Here the goal is a volume per atom of 11.562 Å³ for TaFeO4 (P2_1/c), to within 0.007 Å³, by adjusting the strain along [100] under uniaxial stress. I did the calculations with PET-OMat-S in UPET. My runs are limited to -1.2, 0, +1.2 and +2.4 %, with nothing in between.

At 0 % the first calculation gives 11.521 Å³. The result so far is too low, and stretching a crystal usually gives it more volume. That points to +2.4 %, and the run there gave 11.612 Å³. A linear estimate from the last two runs gives roughly +1.1 %, so the next run was at +1.2 %, the closest I can do, with 11.560 Å³. That is within the tolerance, so I stopped there.